## Tuning the volume per atom of SrBiIO2 (Cmcm) by biaxial strain in the (010) plane

Using PBEsol in VASP 6.6.1, we looked for the biaxial strain in the (010) plane at which the volume per atom of SrBiIO2 (Cmcm) comes to 22.393 Å³, allowing a deviation of 0.020 Å³. Calculations are available only at -1, -0.5, 0, +0.5 and +1 %, so the answer is limited to these settings.

We started at 0 %, which gives 22.538 Å³.

Given that stretching a crystal usually gives it more volume, a value that is too high points toward -1 %, and the run there gave 22.323 Å³.

From a straight line through the two latest points, the target should lie at about -0.67 %. The closest setting, -0.5 %, gives 22.431 Å³.

Since the target of 22.393 Å³ lies between the results for -1 % and -0.5 %, which are neighbours among the available settings, and neither is within the tolerance, the search finds no suitable setting. The best is -0.5 % with 22.431 Å³. A straight line through both results meets the target near -0.68 %.